We look for the biaxial strain in the (001) plane that gives PbSe (rock salt) a volume per atom of 27.657 Å³, within 0.080 Å³. Each run is a PBEsol calculation in Quantum ESPRESSO. Runs were possible at a fixed set of settings only. These were -2.4, -1.6, -0.8 and 0 %.

A first calculation at 0 % gives 28.339 Å³. The search tries −0.8 % next and gets 27.924 Å³. The reason for this choice is simple. The value was too high, and stretching a crystal usually gives it more volume. Draw a straight line through the last two points. It reaches the target near −1.31 %. At −1.6 %, the nearest option, the result is 27.512 Å³. So the search stops here. The results for −1.6 % and −0.8 %, which are neighbours, enclose 27.657 Å³. Still, neither is within the tolerance. The closer result belongs to −1.6 %: 27.512 Å³. A straight line between the two would meet the target at about −1.32 %.